Screening crystals of four elements for a target effective electron mass

The question is which of 12 crystals of four elements has an effective electron mass of 0.377 mₑ, within 0.020 mₑ. We calculate the effective electron mass with PW91 in VASP 6.6.1, one candidate at a time. The crystal structures were relaxed beforehand with PBE, a different method from the one used for these values. We start from the minimum direct gap of each candidate, which earlier calculations provide:

```
candidate	structure	minimum direct gap (eV)
SrCaZr2O6	P4/mmm	3.628
Al2GaInSb4	P-4m2	0.296
CsInSO	Pmm2	0.501
Tl12Br8NF	P4/m	1.036
Ba2ZrTiO6	P4/mmm	2.267
GePb4Te2Se3	Cm	0.473
SrCaSn2O6	P4/mmm	2.118
BaCaSn2O6	P4/mmm	1.670
Zn4SiGeO8	I-4	2.338
Li2TaAsO6	R3	3.152
CsYSO	Pmm2	1.503
NaCa2Ta3O10	P4/mmm	2.582
```

Among crystals of four elements, a larger minimum direct gap has mostly gone together with a larger effective electron mass in earlier results. That trend helps decide which candidate to try next.

Our first calculation was for SrCaZr2O6. Its effective electron mass is 0.517 mₑ.

That is too high, so the next candidate should have a smaller minimum direct gap. We chose Li2TaAsO6, whose minimum direct gap is 3.152 eV, and it gives 0.718 mₑ.

Against the rule of thumb, Li2TaAsO6 takes us further from the target. Clearly the minimum direct gap is not the only factor. Since the value is too high, we picked CsYSO, which has a smaller minimum direct gap of 1.503 eV. The result is 0.450 mₑ.

Drawing a straight line through the last two results, we expect the target at a minimum direct gap of roughly 1.054 eV. Tl12Br8NF, with 1.036 eV, is the nearest remaining candidate and gives 0.370 mₑ.

This crystal meets the target within the tolerance, so no further candidates were needed after four runs.